The target is a minimum direct gap of 0.933 eV for WTe2 (single layer), with a tolerance of 0.010 eV. The setting to be varied is the biaxial strain in its plane. All runs use LDA in GPAW. The structures used here come from an earlier relaxation with PBE. Calculations are available only at the following settings: -1.5, -0.75, 0, +0.75 and +1.5 %.

The search starts at 0 %, which gives 1.039 eV. So far the value is too high. To learn which way to go, we calculate at -1.5 % as well. This gives 1.196 eV.

On a linear estimate, the target lies at about +1.01 %. The nearest setting we can use is +0.75 %. There the value is 0.969 eV. This moved toward the target but stopped short. A run further along, at +1.5 %, gives 0.905 eV. The target of 0.933 eV falls between the results of +0.75 % and +1.5 %, which are adjacent settings. Both miss the tolerance. We therefore report +1.5 % as the closest, with 0.905 eV. A linear estimate gives about +1.17 % for the target.